This brief records a search among 11 films with (100) faces that contain oxygen for a work function of 5.756 eV (tolerance 0.100 eV). Each candidate is calculated in turn with VASP at the PBE level.

Previous calculations give the following mean nearest-neighbour distances for the candidates.

| candidate | crystal structure | film | mean nearest-neighbour distance (Å) |
|---|---|---|---|
| Mg5CdO6(100) | C2/m | 4.6 Å | 2.035 |
| MoSO(100) | Cmmm | 13.8 Å | 2.083 |
| Mg3Zn2Cu3O8(100) | – | 8 Å, Cu at the surface | 2.078 |
| VO2(100) | P4_2/mnm | 9.2 Å | 1.843 |
| MoO2(100) | P4_2/mnm | 7.0 Å | 1.944 |
| Rb3PtO2(100) | P4_2/mnm | 9.7 Å | 2.317 |
| Sr2PdO3(100) | Immm | 5.4 Å | 2.133 |
| HfWO4(100) | Cmmm | 10.2 Å | 1.978 |
| ZnTeO4(100) | Pnma | 9.7 Å | 1.907 |
| NbWO4(100) | Cmmm | 14.1 Å | 1.980 |
| CeRuPO(100) | P4/nmm | 6.0 Å | 2.273 |

Among films with (100) faces that contain oxygen, a larger mean nearest-neighbour distance has in earlier results mostly gone together with a smaller work function. The search makes use of this tendency. The first result, for Rb3PtO2(100), is 2.147 eV. Being too low, the last result points to a smaller mean nearest-neighbour distance. VO2(100), with 1.843 Å, is calculated next and gives 5.769 eV. With this result inside the tolerance, the crystal is identified and the search stops.